Hf4CuAg (C2/m): thickness of a film with (100) faces required for a specified density of states near the Fermi level

The task is to find the thickness of a film with (100) faces at which the density of states near the Fermi level of Hf4CuAg (C2/m) reaches 0.9 states/eV per atom, within 0.1 states/eV per atom. Each run is an LDA calculation in SIESTA. These calculations start from structures relaxed with another method, PBEsol. The set of permitted settings is limited to 5.7, 11.3, 17 and 22.7 Å.

The search starts at 11.3 Å, where the result is 1.5 states/eV per atom.
With one result too high and no direction known, the next run goes to 17 Å. It gives 1.1 states/eV per atom.
Not far enough yet, so the search continues in the same direction to 22.7 Å, which gives 0.9 states/eV per atom.
This is within the tolerance of the target, and the search ends after three runs.